### Search over share of Te replaced by Se for a prescribed lattice parameter b of Bi2Sb4Te9 (single layer)

We sought the share of Te replaced by Se at which the lattice parameter b of Bi2Sb4Te9 (single layer) reaches 21.70 Å, within 0.06 Å, using PBEsol calculations in the unnamed code. Runs are available at 0, 33.3, 44.4, 88.9 and 100 % and at no other settings.

The initial setting of 0 % results in 22.23 Å. Since the first run was made at an extreme setting and the value obtained was too high, the remaining settings all lie on one side. Of these, 33.3 % is the next, and it gives 21.84 Å.

A linear estimate based on the last two points places the target near 45 %. We therefore ran at 44.4 %, the closest setting available, and obtained 21.70 Å. With the target of 21.70 Å now matched within the tolerance, the search ends after three runs.